Sought: a crystal among 13 crystals of three elements whose mean nearest-neighbour distance is 2.6300 Å, within 0.0300 Å. The mean nearest-neighbour distance is obtained with PBE in VASP 6.6.1, for one candidate at a time. For all candidates, the mean atomic mass is known beforehand. The values are listed below.

```
candidate                  mean atomic mass (u)
SiGe5C2 (P-42m)                              52
ZnCuO2 (P-4m2)                               40
W5Si9Ge (Fmm2)                               83
FeNi2Mo (P4/mmm)                             67
Pb4Te3Se (R-3m)                             161
Fe2CoO4 (spinel)                             34
Al2CO (Ima2)                                 20
CoAgRu2 (Pmmm)                               92
SiGe5N8 (R-3m)                               36
Nb3Mn8Al (P3m1)                              62
RbCdF3 (cubic perovskite)                    51
In2Pt8As (P4/mmm)                           170
ZrCr3N4 (Cmmm)                               38
```

The choice was guided by earlier results for crystals of three elements, in which the mean nearest-neighbour distance is mostly larger where the mean atomic mass is higher.

The first candidate is RbCdF3, and its mean nearest-neighbour distance comes out as 2.4379 Å. The last value lies below the target. Moving to a higher mean atomic mass, W5Si9Ge (83 u) is calculated, and 2.6131 Å is obtained. The target of 2.6300 Å is matched within the tolerance by this crystal, and the search was closed after two runs.